# Formation energy screening of crystals of space group Cm that contain nitrogen against a target value

Among 10 crystals of space group Cm that contain nitrogen, one is sought whose formation energy equals -1.40 eV/atom to within 0.04 eV/atom. Calculations with MACE-MPA-0 in MACE 0.3.16 are made for a single candidate at a time. The volume per atom of each candidate is known from earlier calculations and is listed below.

\begin{tabular}{lr}
\hline
candidate & volume per atom (Å³) \\
\hline
AlGa2InP3N & 19.262 \\
Ta2W3N5 & 10.290 \\
Ga3BP3N & 16.290 \\
ZrSiN2O & 14.789 \\
Al2GaN3 & 11.012 \\
TaNbN & 13.687 \\
AlGa3P2N2 & 15.708 \\
Ti3NbCN3 & 9.945 \\
TaNb5N10 & 13.164 \\
Al2GaInN4 & 12.169 \\
\hline
\end{tabular}

In earlier work on crystals of space group Cm that contain nitrogen, those with a larger volume per atom were mostly found to have a higher formation energy. Candidates are picked with this in mind. A first calculation, for Ga3BP3N, returns -0.18 eV/atom. With the value above the target, a candidate with a smaller volume per atom is needed, and Ti3NbCN3 (9.945 Å³) gives -1.42 eV/atom. With this the search is complete after two runs: this is the crystal required.